# Selecting crystals of space group P2 by band gap

Among 15 crystals of space group P2, one with a band gap of 2.834 eV within 0.100 eV is sought. PBE calculations in GPAW 26.7.0 treat one candidate at a time.

Known mean nearest-neighbour distance of the candidates, from earlier calculations:

| candidate | mean nearest-neighbour distance (Å) |
|---|---|
| ZrHfTi2O8 | 1.96 |
| TaVMoSi6 | 2.52 |
| GeSn | 2.81 |
| SiGeSnAs4 | 2.48 |
| TiSiCO6 | 1.52 |
| MgCdWMoO8 | 1.89 |
| SiGe3O8 | 1.85 |
| MgCuW2O8 | 1.88 |
| SiGeSnO6 | 1.71 |
| ZrHf2TiO8 | 2.02 |
| TiVWGe6 | 2.63 |
| ZrSiGeS6 | 2.20 |
| Zr3WSi5Ge3 | 2.65 |
| WSiGeS6 | 2.19 |
| SiGePbS6 | 2.23 |

In earlier results for crystals of space group P2, those whose mean nearest-neighbour distance is larger mostly have a smaller band gap. The selection follows this rule, restricted to crystals of space group P2.

First candidate: ZrSiGeS6, giving 1.382 eV. This is too low, so a crystal with a smaller mean nearest-neighbour distance is next: SiGe3O8, with 1.85 Å. It gives 2.082 eV. Too low: the search moves to a smaller mean nearest-neighbour distance, choosing SiGeSnO6 (1.71 Å). The result is 2.740 eV. With this result the crystal meets the target of 2.834 eV, after three runs in all.